### Finding a crystal of a chosen elastic constant C13 among crystals that contain aluminium

A search is made among 9 crystals that contain aluminium for an elastic constant C13 of 120.93 GPa, within 3.00 GPa. One candidate at a time is calculated, with MACE-MPA-0+D3(BJ) in MACE.

Values of mean nearest-neighbour distance from earlier calculations are given for each candidate in the table below.

```
candidate,structure,mean nearest-neighbour distance (Å)
LaLuAl2O6,P4/mmm,1.9964
AlAgTe2,P3m1,2.7368
AlGaBi2O6,R-3,2.0251
AlInCdO4,R3m,2.0045
Al8Te2Se3S3,P3m1,2.4489
Mg4NbAlO8,I-4,1.8640
AlSiCN,P3m1,1.8462
LaScAl2O6,P-3m1,1.9338
AlGaSe3,R32,2.5130
```

Previous results for crystals that contain aluminium indicate that a larger mean nearest-neighbour distance mostly comes with a lower elastic constant C13. Candidates were chosen with this in mind.

1. The first candidate is LaScAl2O6, with an elastic constant C13 of 138.40 GPa.
2. The value lies above the target. A larger mean nearest-neighbour distance is therefore sought, and AlGaBi2O6, at 2.0251 Å, gives 51.75 GPa.
3. Linear estimate: a mean nearest-neighbour distance of about 1.9522 Å. Nearest remaining candidate: LaLuAl2O6, at 1.9964 Å. Result: 119.70 GPa.

The target of 120.93 GPa is met by this crystal. The search is complete after three runs.